At what pressure does the lattice parameter a of Si2GeO6 (C222) reach 4.993 Å, within 0.010 Å? Calculations with rigid-ion Morse in LAMMPS are used to answer this. Calculations are available only at 0, 3, 6 and 12 GPa.

The first run, at 12 GPa, gives 4.948 Å.

It is known that pressure usually shortens the lattice parameters. With the value so far too low, the search moves to 6 GPa, which yields 5.019 Å. Since 4.993 Å falls between the results for the neighbouring settings 6 GPa and 12 GPa, and neither result is within the tolerance, no setting is accepted. The closest is 6 GPa, with 5.019 Å. A straight line through both results meets the target at about 8.2 GPa.